Determination of the share of In replaced by Al that yields a prescribed lattice parameter b in Ga5In3As8 (Cm)

A sequence of runs with r2SCAN in VASP is carried out to identify the share of In replaced by Al at which the lattice parameter b of Ga5In3As8 (Cm) equals 4.12 Å within 0.01 Å. The settings considered here are restricted to 0, 33.3, 66.7 and 100 %.

The first run, at 33.3 %, yields 4.08 Å. Since the value is too low and the direction of change is not yet known, a second calculation is carried out at 100 %, yielding 4.01 Å. The last step went in the wrong direction, so 0 %, on the other side, is tried next. It gives 4.12 Å. The target is thus reached within the tolerance, and the search was completed after three runs.